At which biaxial strain in the (100) plane does the volume per atom of Bi (Cmce) come to 30.74 Å³? We accept results within 0.02 Å³. The calculations use PBEsol in VASP 6.6.1. The runs are limited to -0.5, 0, +0.5 and +1 %.

At +0.5 %, the first run gives 30.98 Å³. The value so far is too high. We know that stretching a crystal usually gives it more volume. So the next run used −0.5 %. It gave 30.73 Å³. This is within the tolerance, and the search is finished.